We search among 12 crystals of space group I-4 for a crystal with an elastic constant C33 of 267 GPa, within 9 GPa. We calculate the elastic constant C33 for one candidate at a time with PET-OMat-S in UPET 0.3.1.

For each candidate, the volume per atom is known from earlier calculations, as the following table shows.

\begin{tabular}{lr}
\hline
candidate & volume per atom (Å³) \\
\hline
LiMnAsO4 & 14.242 \\
Cu2HgSiSe4 & 23.340 \\
ZrSi5N8 & 10.742 \\
ScGaCu2Se4 & 23.632 \\
HfSi5N8 & 10.680 \\
Zn2SiSnP4 & 21.203 \\
CdCuAgSiTe4 & 30.458 \\
Si4PbC5 & 11.755 \\
Zr5SiN8 & 13.661 \\
NaGe2BiP4 & 24.331 \\
NaAl2AgTe4 & 33.234 \\
TlFeAg2S4 & 23.624 \\
\hline
\end{tabular}

The choice of candidates follows a trend seen in earlier results for crystals of space group I-4. In these, a larger volume per atom usually comes with a lower elastic constant C33. Zn2SiSnP4 comes first, with a calculated elastic constant C33 of 116 GPa. A smaller volume per atom should raise the result, so we calculate ZrSi5N8, with 10.742 Å³, and find 270 GPa. This makes it the crystal sought, and the search stops here.